The question here is the share of Cd replaced by Si at which the density of TiCdNi (P-62m) comes to 5.7 g/cm³, within 0.1 g/cm³. It is answered by calculations with PBEsol in the unnamed plane-wave code. Calculations can be done at 0, 33.3, 66.7 and 100 % and at no other setting.

A first calculation at 66.7 % yields 6.6 g/cm³. The value is too high. Since a single run does not show the direction, a second one follows at 100 % and gives 5.8 g/cm³. The result lies close enough to 5.7 g/cm³, so the search stops after two runs.